SiC (wurtzite): finding the biaxial strain in the (0001) plane that gives a chosen band gap

We seek the biaxial strain in the (0001) plane at which the band gap of SiC (wurtzite) comes to 3.27 eV, within 0.02 eV. Each run is a calculation with HSE06@PBE in GPAW. The calculations start from structures relaxed with another method, PBEsol. Calculations can be run only at the settings -1.5, -0.75, 0, +0.75 and +1.5 %.

We begin at 0 %. The result is 3.20 eV. The first result is too low. A second run at +1.5 % is needed to see the trend, and it gives 3.33 eV. By a linear estimate, the target lies at about +0.81 %. The closest setting we can use is +0.75 %, which gives 3.28 eV. With this result the target is met within the tolerance. In total the search took three runs.

The table below lists all runs described above in the order in which they were made.

| strain (%) | band gap (eV) |
|---|---|
| 0 | 3.20 |
| 1.5 | 3.33 |
| 0.75 | 3.28 |